Finding the strain along [110] under uniaxial stress that gives V5SiB2 (I4/mcm) a chosen density

At what strain along [110] under uniaxial stress does the density of V5SiB2 (I4/mcm) reach 5.757 g/cm³, to within 0.006 g/cm³? We answer this with calculations using PET-OMAD-S in UPET. The runs are restricted to -2, -1, 0, +1 and +2 %, and no other settings can be used.

The first calculation is made at 0 % and gives 5.788 g/cm³. Our value is too high. It is known that stretching a crystal usually lowers its density, so the search continues with +2 %. This gives 5.723 g/cm³.

A straight line through the last two runs reaches the target at about +1.0 %. The nearest available setting is +1 %, which gives 5.756 g/cm³. This result is close enough to the target, so no further runs are needed.

For reference, all of the runs are collected in the following table in the order they were made.

```
strain (%)  density (g/cm³)
0                     5.788
2                     5.723
1                     5.756
```